The aim here is to find the biaxial strain in the (0001) plane at which the density of states near the Fermi level of FePd (R-3m) reaches 0.80 states/eV per atom within 0.01 states/eV per atom, using PBEsol calculations in GPAW. Runs are available at -3, -2, -1 and 0 % and at no other settings, which means the setting in question can only be one of these.

A first calculation at 0 % yields 0.85 states/eV per atom. The first run sat at one end of the available settings, and its value came out too high. That left settings on one side only, so the search moved to -2 %, which gave 0.76 states/eV per atom. From a straight line through the last two runs, the target should be reached at about -1.1 %. The next run is therefore made at -1 %, the nearest setting available, and gives 0.80 states/eV per atom. Since the value is within the tolerance, the search ends at this run, having used three runs in total.